For SrHgPBr (Pmm2), the strain along [001] under uniaxial stress that gives a transverse strain of -0.06 %, within 0.01 %, is sought with PBE calculations in the unnamed code. The search is limited to runs at -2, -1, +1 and +2 %.

Starting at -1 % gives 0.07 %.

It is known that a crystal that is stretched in one direction usually shrinks across it. With the current value too high, the next setting is +2 %, giving -0.12 %.

A linear estimate from the last two runs puts the target near +1.1 %. The closest setting, +1 %, yields -0.06 %.

That meets the target of -0.06 % within tolerance. The search stops here, after three runs.